Target: a volume per atom of 26.633 Å³ for SiGeSn (Ima2), within 0.080 Å³. Variable: share of Sn replaced by Pb. Method: PET-MAD-S 1.6 in UPET. For this search, runs are limited to 0, 25, 50, 75 and 100 %.

Run 1 is made at 25 %. Result: 25.841 Å³. The result falls short of the target, and one run gives no direction. The second run, at 0 %, yields 25.465 Å³.

The last two runs define a straight line that meets the target at about 78 %. At 75 %, the nearest setting available, the result is 26.621 Å³. The result matches 26.633 Å³ within the tolerance. The search ends here.